Among 14 films with (110) faces that contain nitrogen, a crystal is sought whose ionisation energy lies within 0.1 eV of 6.3 eV. The ionisation energy is obtained candidate by candidate from HSE06 calculations in VASP. All calculations start from structures that had previously been relaxed with PBE.

The table below records the band gap of the candidates, taken from earlier calculations.

\begin{tabular}{lrrr}
\hline
candidate & crystal structure & film & band gap (eV) \\
\hline
BeSiN2(110) & I-42d & 10.1 Å & 3.7 \\
YScN2(110) & P4/mmm & 21.3 Å & 1.0 \\
ScAlN2(110) & P4/mmm & 6.5 Å & 2.2 \\
In2SbN(110) & – & 9 Å, N at the surface & 0.2 \\
Al3PN2(110) & Cmc2\_1 & 15.1 Å & 3.3 \\
AlN(110) & zinc blende & 6.2 Å & 3.7 \\
InN(110) & zinc blende & 3.6 Å & 2.0 \\
ScN(110) & rock salt & 16.0 Å & 1.0 \\
BaCaMg4N4(110) & – & 11 Å, Ca at the surface & 0.6 \\
BaSrMg4N4(110) & – & 11 Å, Sr at the surface & 0.5 \\
ScInN2(110) & P4/mmm & 4.6 Å & 0.6 \\
YSc2AlN4(110) & – & 10 Å, Al at the surface & 1.5 \\
Ge2N2O(110) & Imm2 & 8.8 Å & 3.0 \\
GaN(110) & zinc blende & 4.8 Å & 2.3 \\
\hline
\end{tabular}

Within films with (110) faces that contain nitrogen, earlier results suggest that the ionisation energy is mostly higher where the band gap is larger. The candidates are chosen with this in mind.

The first candidate is YSc2AlN4(110), whose ionisation energy comes out as 5.2 eV. Because the result is too low, a candidate with a larger band gap followed, namely GaN(110) with 2.3 eV. The calculated value is 6.3 eV. The result matches the target of 6.3 eV, so this is the crystal that was looked for.